The question here is which strain along the line at right angles to a shortest lattice vector under uniaxial stress brings the film height of GeSnBi4Te8 (single layer) to 11.192 Å, within 0.006 Å. I ran LDA in CP2K to find it. The available runs cover -1, 0, +1 and +2 % and nothing in between.

At 0 % the result is 11.229 Å. The value is too high. With a single run I cannot tell the direction, so I make a second run at −1 %, which gives 11.271 Å.

A linear estimate gives about +0.9 %. The nearest available setting is +1 %, and there the value is 11.188 Å. This result meets the target within the tolerance, and three runs were enough.